Setting the lattice parameter a of In4AsP3 (Amm2) by adjustment of the share of In replaced by Al

At what share of In replaced by Al does the lattice parameter a of In4AsP3 (Amm2) come to 4.15 Å, within a tolerance of 0.02 Å? This is settled by calculations at the PBEsol level in VASP 6.6.1. Calculations are, however, available only at 0, 25, 50, 75 and 100 %, so the answer must be drawn from these settings alone.

At 100 %, the calculation yields 3.91 Å.
At the extreme setting tried first, the value came out too low. This leaves only the settings on one side of it, and of these 50 % is the next to be tried, yielding 4.05 Å.
Drawing a straight line through the two most recent results, one expects the target at roughly 14 %. At 25 %, the nearest available setting, the value is 4.12 Å.
Continuing in the same direction to 0 %, one obtains 4.20 Å.
Thus no available setting reproduces the target of 4.15 Å to within the tolerance. It lies between the values obtained for the adjacent settings 0 % and 25 %. The closer is 25 %, with 4.12 Å, and interpolating in a straight line between the two gives about 16 %.